Take 13 crystals that contain tellurium. We're looking for a Fermi velocity of 2.925 ×10⁵ m/s, to within 0.200 ×10⁵ m/s. We compute one candidate at a time, with PBE in Quantum ESPRESSO.

Each candidate has a known mean nearest-neighbour distance from earlier calculations. They are listed below.

```
candidate	mean nearest-neighbour distance (Å)
CuSbTe2 (R3m)	2.71
NiPdTeSe (P3m1)	2.61
CoPtTe2 (R-3m)	2.54
Mn2TeSe (P-6m2)	2.74
YTe (rock salt)	3.08
GeTe (WC type)	3.04
NiTe (NiAs type)	2.67
Fe2TeSe (P-6m2)	2.52
Ga2TeS (R-3m)	2.76
MnTe (rock salt)	2.88
ZrTe (WC type)	2.93
NiTe2 (CdI2 type)	2.61
AsTe (rock salt)	2.97
```

We look at earlier results for crystals that contain tellurium. Those with a larger mean nearest-neighbour distance mostly show a higher Fermi velocity. So we choose with that in mind.

Start with Mn2TeSe. It comes out at 3.637 ×10⁵ m/s.

Too high. So next we want a smaller mean nearest-neighbour distance. That's CuSbTe2, at 2.71 Å. It gives 3.614 ×10⁵ m/s.

That's above the target. We go for a smaller mean nearest-neighbour distance: NiTe, with 2.67 Å. Result: 4.626 ×10⁵ m/s.

The result for NiTe moved away from the target. That goes against the rule of thumb. So the mean nearest-neighbour distance isn't all that counts. We keep going. To bring the value down toward the target, we try CoPtTe2, with a smaller mean nearest-neighbour distance of 2.54 Å. The result is 2.991 ×10⁵ m/s.

That is within the tolerance of the target. So we have found it, after four runs.